Crystals of space group F-43m that contain sulfur screened for a target net spin moment per atom

The aim is to identify, among 8 crystals of space group F-43m that contain sulfur, one with a net spin moment per atom of 0.8 μB (within 0.1 μB), calculating candidates one after another with PBE in GPAW 26.7.0. Each candidate's mean nearest-neighbour distance has been obtained in earlier calculations. The values are summarised in the following table.

```
candidate  mean nearest-neighbour distance (Å)
V4GeS8                                    2.30
V4GaS8                                    2.31
VCr4CuS8                                  2.33
CoNiRh4S8                                 2.24
Mn4GeS8                                   2.25
V4AlS8                                    2.30
LiMn4CuS8                                 2.31
Cr4FeCuS8                                 2.31
```

The choice of candidates was guided by earlier results for crystals of space group F-43m that contain sulfur, in which those with a larger mean nearest-neighbour distance mostly show a larger net spin moment per atom.

1. For V4AlS8, the first candidate, the result is 0.4 μB.
2. Below target. Next is VCr4CuS8, chosen for its larger mean nearest-neighbour distance (2.33 Å), with the result 0.7 μB.

Hence this crystal is the one being looked for, and no further candidates need to be examined.